Target mean nearest-neighbour distance for SiGe (Pmma) and the biaxial strain in the (001) plane that gets there

This search looks for the biaxial strain in the (001) plane giving SiGe (Pmma) a mean nearest-neighbour distance of 2.3833 Å, with a tolerance of 0.0007 Å. Each run is a PBEsol calculation in SIESTA. For reference, the available settings are -1.5, -1, -0.5 and 0 %, and no others.

A first calculation at -1 % comes out at 2.3880 Å. Because stretching a crystal usually moves its atoms apart, and the current value is too high, -1.5 % is the setting to try next. It gives 2.3831 Å. That is near enough to 2.3833 Å. Search finished after two runs. For the record, interpolation gives about -1.480 % as the setting for exactly 2.3833 Å.